**Finding the thickness of a film with (110) faces at which KCl (CsCl type) reaches a given minimum direct gap**

Aim: find the thickness of a film with (110) faces at which KCl (CsCl type) has a minimum direct gap of 5.090 eV (tolerance 0.006 eV). Method: r2SCAN, run in VASP. Calculations are limited to the settings 7.9, 10.6, 13.2 and 15.9 Å.

First run at 13.2 Å: 5.110 eV. The value is too high, but a single run gives no direction. Tried 15.9 Å next and got 5.130 eV. Reversed direction after a step the wrong way. The run at 10.6 Å gives 5.088 eV. Inside the tolerance, so search finished. Total: three runs.